Let's find which share of Li replaced by Au brings the density of CsLi3S2 (P-3m1) to 1.71 g/cm³, within 0.20 g/cm³. The calculations use PBE in VASP 6.6.1. Runs exist for 0, 33.3, 66.7 and 100 %. Those are the only settings we can pick from.

At 66.7 %, the first calculation comes out at 5.07 g/cm³. That's over the target, and a single run doesn't show the direction. So we try 33.3 %, and that gives 3.47 g/cm³. We moved in the right direction but fell short, so the next run is further on, at 0 %, giving 1.80 g/cm³. This is close enough to the target of 1.71 g/cm³, and we can stop.